Screening crystals that contain indium for a specified maximum zone-centre phonon frequency without LO shift

Which of 10 crystals that contain indium has a maximum zone-centre phonon frequency without LO shift of 334 cm⁻¹, within 20 cm⁻¹? We calculate the maximum zone-centre phonon frequency without LO shift with PBEsol in Quantum ESPRESSO 7.5, one candidate at a time.

The table below lists the mean nearest-neighbour distance for every candidate, taken from earlier calculations.

| candidate | structure | mean nearest-neighbour distance (Å) |
|---|---|---|
| YAlIn2N4 | Pm | 2.0380 |
| YInO3 | P3m1 | 2.2064 |
| Na3InF6 | Fm-3m | 2.2537 |
| InAgO2 | R-3m | 2.0929 |
| InB3N4 | P-43m | 1.7034 |
| YScGaInN4 | P2/m | 2.2094 |
| ZnIn2Se4 | I-4 | 2.5000 |
| LaScInN3 | Imm2 | 2.2243 |
| In2BAsP2 | I-4m2 | 2.3312 |
| Na2InPb | F-43m | 3.2642 |

The choice of the next candidate follows a trend seen in earlier results for crystals that contain indium: a larger mean nearest-neighbour distance mostly comes with a lower maximum zone-centre phonon frequency without LO shift.

The first candidate is YScGaInN4, and its maximum zone-centre phonon frequency without LO shift comes out as 623 cm⁻¹. This result is too high, so we turn to a crystal with a larger mean nearest-neighbour distance: ZnIn2Se4, whose mean nearest-neighbour distance is 2.5000 Å. It gives 216 cm⁻¹. A straight line through the last two results puts the target at a mean nearest-neighbour distance of about 2.4157 Å. Among the remaining candidates, In2BAsP2 comes nearest (2.3312 Å), and it gives 577 cm⁻¹. After three runs, the search ends without a match. The results so far, together with the rule that guides the search, place the wanted crystal at a mean nearest-neighbour distance between 2.3312 Å and 2.5000 Å, but none of the untried candidates falls in that range. The closest result belongs to ZnIn2Se4, at 216 cm⁻¹.